Here the task is to find, among 12 crystals that contain arsenic, a crystal with an effective hole mass of 0.147 mₑ, within 0.010 mₑ. The effective hole mass is calculated in VASP with r2SCAN+rVV10, candidate by candidate. All structures used here had first been relaxed with r2SCAN. For each candidate the band gap is already known from earlier work of this kind and appears in the table that follows.

```
candidate      structure  band gap (eV)
AlGa3InSb4As          Cm          0.520
MgZnSi2As4           I-4          1.441
In3As2P             C222          0.353
MgSiAsP       I2_12_12_1          1.513
Cd2GeSnAsP3           P1          0.729
Zr2BiAs3S12           Pm          0.898
Al7As6P              R3m          1.697
Al2In6AsP7          P3m1          1.421
Al5GaAs3P3          P3m1          1.632
Cd2Ge2AsP3            C2          0.919
In6SbAsP4           C222          0.442
Al5GaAs2P4            Cm          1.880
```

Among crystals that contain arsenic, a larger band gap has mostly gone together with a larger effective hole mass in earlier results, and the choice of candidates follows this trend. The calculation for the first candidate, In3As2P, yields 0.068 mₑ. Since the value is too low, In6SbAsP4 is chosen next for its larger band gap of 0.442 eV. It yields 0.096 mₑ. To raise the value, a crystal with a larger band gap is needed. AlGa3InSb4As, with 0.520 eV, gives 0.086 mₑ. With AlGa3InSb4As, the value moved away from the target instead of toward it. Evidently the band gap is not the only factor, and the search goes on. To raise the value, a crystal with a larger band gap is needed. Cd2GeSnAsP3, with 0.729 eV, gives 0.143 mₑ. The search ends with Cd2GeSnAsP3, whose value of 0.143 mₑ lies within the tolerance, after four runs.